We searched for the biaxial strain in the (0001) plane that brought the volume per atom of ZnCO3 (R-3c) to 9.589 Å³, within 0.010 Å³, using PBEsol calculations performed with CP2K 2026.2. The grid of settings comprised -0.8, 0, +0.8 and +1.6 % only.

A first calculation was made at +0.8 % and gave 9.511 Å³. The run so far had given a value that was too low. The next setting, +1.6 %, was taken on the side indicated because stretching a crystal usually gives it more volume. It yielded 9.585 Å³. The result met the target of 9.589 Å³ within the tolerance, so no further runs were made.